The question is which pressure gives Ba2SrO3 (P-3m1) a mean nearest-neighbour distance of 2.665 Å, within 0.002 Å. Runs at several settings with PBEsol in SIESTA 5.4.2 answer it. For reference, the available settings are 0, 1, 2, 3 and 4 GPa, and no others.

Starting at 0 GPa, the calculation gives 2.676 Å.

So far the result is too high, and pressure usually brings the atoms closer together. The search therefore continues with 1 GPa, and the value becomes 2.666 Å. With this, the target of 2.665 Å is reached within the tolerance, and no further runs are needed.